In this exercise we ask at which strain along [110] under uniaxial stress the minimum direct gap of LaLuAl2O6 (I-42m) reaches 4.267 eV, within 0.009 eV. We answer it with r2SCAN+rVV10 calculations in the unnamed code. The atomic positions and cell shapes were taken from a relaxation with PBE. For this exercise, a calculation can be done at -2, -1, 0, +1 and +2 %, but not in between or beyond these values.

Run one is at 0 % and yields 4.331 eV. Since the result is too high and one point says nothing about the trend, we also try -2 %. This gives 4.245 eV.

The target lies between the results at -2 % and 0 %, so we try -1 %, which lies between them. It gives 4.291 eV. The target of 4.267 eV lies between the results for -2 % and -1 %, which are neighbours among the available settings, but neither result is within the tolerance. The closest is -2 %, with 4.245 eV. A straight line between the two results would reach the target at about -1.5 %.